# Selecting among crystals of two elements by their band gap

We searched 8 crystals of two elements for a band gap of 0.24 eV (within 0.04 eV). The band gap of each candidate was computed in turn with optB88-vdW in Quantum ESPRESSO 7.5. We used structures that had previously been relaxed with PBE+D3(BJ). Below, the candidates are listed together with their known mean atomic mass.

| candidate | structure | mean atomic mass (u) |
|---|---|---|
| Ba3C | P6_3/mcm | 106.0 |
| Mo4Se3 | R-3m | 88.7 |
| Bi2Se3 | R-3m | 131.0 |
| NbSe2 | P6_3/mmc | 83.6 |
| Ba3Si | P6_3/mcm | 110.0 |
| SnO | Pmn2_1 | 67.4 |
| WS2 | R3m | 82.7 |
| MoSe2 | P6_3/mmc | 84.6 |

In earlier results for crystals of two elements, candidates with a higher mean atomic mass mostly had a smaller band gap, so we let the mean atomic mass steer the search. We begin with NbSe2, whose band gap comes out at 0.00 eV. This is too low, so we turn to a crystal with a lower mean atomic mass: SnO, whose mean atomic mass is 67.4 u. It gives 1.39 eV. A linear estimate from the two latest results points to a mean atomic mass around 80.8 u, and WS2 (82.7 u) is the nearest candidate still left. It gives 0.89 eV. At this point the search ends without a match. Going by the results so far and the rule that guided the search, the crystal we are looking for should have a mean atomic mass between 82.7 u and 83.6 u, yet none of the untried candidates falls in that range. The closest we came was NbSe2, with 0.00 eV.